The aim is to find the biaxial strain in the (001) plane at which RuSi (P2_13) has a density of 8.26 g/cm³, to within 0.01 g/cm³. The runs use PBEsol in the unnamed code. The choice is limited to -1.5, -0.75, 0, +0.75 and +1.5 %. Settings in between can't be run.

The search begins at 0 %, with a result of 8.32 g/cm³. The value so far is too high. Since stretching a crystal usually lowers its density, the next setting to try is +0.75 %. It gives 8.26 g/cm³. This meets the target, and we stop.